For PbSe (CsCl type) I look for the pressure that brings the lattice parameter a to 3.64 Å, give or take 0.01 Å, using SCAN in VASP. I can only run the calculations at 0, 2, 4 and 6 GPa.

At 4 GPa the first run gives 3.67 Å. The last result is too high, and pressure usually shortens the lattice parameters. I therefore chose 6 GPa as the next setting. Result: 3.64 Å. The result matches the target of 3.64 Å closely enough, so I end the search.